Search for the biaxial strain in the (10-10) plane at which TaCo6W (P-6m2) reaches a given volume per atom

Task: find the biaxial strain in the (10-10) plane at which the volume per atom of TaCo6W (P-6m2) reaches 11.457 Å³, within 0.030 Å³. Each run calculates the volume per atom with PBE in VASP. The available settings are -2, -1, 0, +1 and +2 %. Runs at other settings are not possible.

The search starts at +2 % with a result of 12.070 Å³.

With the value too high, the search moves toward +1 % because stretching a crystal usually gives it more volume. That run gives 11.916 Å³.

The linear estimate from the last two runs is about -2.0 %. The next run uses the nearest available setting, -2 %, and gives 11.467 Å³.

The result lies within the tolerance of the target, and the search stops after three runs.